The aim is to establish, by r2SCAN calculations in the unnamed code, the isotropic strain at which the energy above the undeformed crystal of InSb (zinc blende) equals 31 meV/atom to within 2 meV/atom. Only the settings -3, -2.5, -2, -1.5, -1 and -0.5 % are available for calculation.

At -2 % the result is 19 meV/atom. The value so far is too low. Since the energy rises as the crystal is deformed further, the next setting is -2.5 %, on the side this indicates. It gives 30 meV/atom. The value falls within tolerance, which concludes the search after two runs.